Share of Ti replaced by Nb needed for a given density in TiH2 (fluorite)

At what share of Ti replaced by Nb is the density of TiH2 (fluorite) equal to 4.735 g/cm³, within 0.100 g/cm³? PET-OMAD-S calculations in UPET give the answer. Runs are possible only at the following settings: 0, 25, 50, 75 and 100 %.

The first run, at 50 %, gives 5.503 g/cm³. The result is too high, and a single run cannot tell which way to move. At 0 % it is 3.958 g/cm³. By a straight line through the last two points, the target lies at about 25 %. 25 % is the nearest setting and gives 4.726 g/cm³. This is within the tolerance of the target, so the search ends.